**Biaxial strain in its plane and the electron affinity of AlPN2 (single layer)**

For AlPN2 (single layer), the biaxial strain in its plane is sought that gives an electron affinity of 4.34 eV to within 0.01 eV. Each setting is evaluated with r2SCAN in VASP 6.6.1. For the relaxation of the structures, which was done first, PBE was used. Calculations are available only at -0.8, 0, +0.8 and +1.6 %, so the question can be answered only for these settings.

Starting at 0 %, the calculation returns 4.20 eV. This is below the target, and a single run does not show in which direction to move, so a second run is made at +1.6 %. It gives 4.33 eV. In total two runs were needed, as this result falls within the tolerance.